# Finding the strain along [100] under uniaxial stress that gives CoPdGe2 (Pmn2_1) a target density of states near the Fermi level

Task: find the strain along [100] under uniaxial stress at which the density of states near the Fermi level of CoPdGe2 (Pmn2_1) reaches 0.310 states/eV per atom, within 0.004 states/eV per atom. Each run calculates the density of states near the Fermi level with rSCAN in GPAW. Only the settings -1.5, 0, +1.5 and +3 % are available for runs.

The search starts at +3 % with a result of 0.270 states/eV per atom.

The first run was made at an end of the range, and its value falls short of the target. This leaves settings on one side only, and 0 %, run next, gives 0.339 states/eV per atom.

From a straight line through the last two results, the target lies near +1.3 %. At +1.5 %, the closest available setting, the result is 0.309 states/eV per atom.

The tolerance is met, which completes the search after three runs.